Finding the strain along [001] under uniaxial stress at which PdPtSe2S2 (P-1) reaches a target band gap

For PdPtSe2S2 (P-1), the aim is to find the strain along [001] under uniaxial stress at which the band gap comes to 0.188 eV, within 0.010 eV, using r2SCAN+rVV10 calculations in VASP. Before these calculations, all structures were relaxed with rev-vdW-DF2. Within this work, runs are possible at -3, -2, -1 and 0 % and at no other settings.

With 0 % as the first setting, the result is 0.435 eV. A value that is too high at an end of the range leaves just one direction to go. So the search moves to −1 %. This run gives 0.351 eV.

The last two runs, joined by a straight line, place the target at about −2.9 %. At −3 %, the nearest setting to that, the result is 0.184 eV. The tolerance is satisfied at this point, which concludes the search.